## Finding the share of Pd replaced by Cu that gives Pd (fcc) a target lattice parameter a

You vary the share of Pd replaced by Cu for Pd (fcc) until its lattice parameter a comes to 3.909 Å within 0.002 Å. The calculations run in UPET 0.3.1 with PET-OMat-S. Only the settings 0, 3.7, 6.25 and 12.5 % are available for runs.

The search begins at 6.25 %, which gives 3.926 Å. Too high, and with only one point you cannot tell the direction. The next run, at 12.5 %, gives 3.908 Å. The value is within the tolerance, and the search ends after two runs.